We look for the pressure at which the mean nearest-neighbour distance of MgSnTeSe (P-6m2) reaches 2.7197 Å, within 0.0030 Å, and answer this with r2SCAN+rVV10 calculations in VASP 6.6.1. At present the workflow accepts just the settings 0, 0.5, 1 and 1.5 GPa.

The first run, at 0.5 GPa, gives 2.7106 Å. The last run leaves the value too low. It is known that pressure usually brings the atoms closer together. Accordingly, the next run takes 0 GPa, giving 2.7261 Å. No setting meets the tolerance. The neighbouring settings 0 GPa and 0.5 GPa bracket 2.7197 Å, and 0 GPa comes closest with 2.7261 Å. Interpolating linearly between them puts the target at about 0.21 GPa.